Searching crystals that contain antimony for a given mean nearest-neighbour distance

The aim is to find, among 9 crystals that contain antimony, one with a mean nearest-neighbour distance of 2.7547 Å, within 0.0300 Å. Candidates are calculated one by one with PBE in CP2K 2026.2. The mean atomic mass of each candidate is already known:

| candidate | structure | mean atomic mass (u) |
|---|---|---|
| InAlSb2 | F-43m | 96.3 |
| AlIn3SbP3 | Pmm2 | 73.3 |
| PbSbAsO6 | P312 | 55.5 |
| HfCuSb | half-Heusler | 121.3 |
| Al2GaSb3As4P2 | Cm | 70.9 |
| TaNb2Sb3 | Cm | 122.0 |
| Ga2B3Sb2N3 | Cm | 45.7 |
| InSbSe2O2 | Cmmm | 71.1 |
| Al2Ga2Sb3As | R3m | 79.2 |

In earlier results for crystals that contain antimony, mean atomic mass and mean nearest-neighbour distance mostly rise together. A candidate with a higher mean atomic mass is therefore expected to have a larger mean nearest-neighbour distance.

The search starts with AlIn3SbP3, which gives 2.5256 Å.

That is too low, so the next candidate has a higher mean atomic mass: InAlSb2, at 96.3 u. It gives 2.7533 Å.

A match. Search finished after two runs.